# Search over biaxial strain in the (0001) plane for the target strain normal to the plane of CuCl (wurtzite)

At which biaxial strain in the (0001) plane does the strain normal to the plane of CuCl (wurtzite) reach -3.180 %, within 0.300 %? We answer this with PBEsol calculations in VASP. We can run calculations only at -3, -1.5, +1.5 and +3 %.

At +1.5 %, the first calculation yields -1.657 %.
Because a crystal that is stretched in a plane usually gets thinner across it, a result that is too high points to +3 % as the next setting. That run gives -3.121 %.
This value falls within the tolerance, and the search concludes.